# Finding the pressure at which Si2GeSnO8 (Cmmm) reaches a target minimum direct gap

We seek the pressure at which the minimum direct gap of Si2GeSnO8 (Cmmm) reaches 2.753 eV within 0.050 eV, using calculations with PBEsol in VASP. Computations were restricted to 0, 5, 10, 15 and 20 GPa.

We start at 0 GPa, which gives 2.485 eV. The first run used an extreme setting and gave a value below the target, so only settings on one side remain. The next is 5 GPa, which gives 2.735 eV. This lies within tolerance, so the search stops after two runs.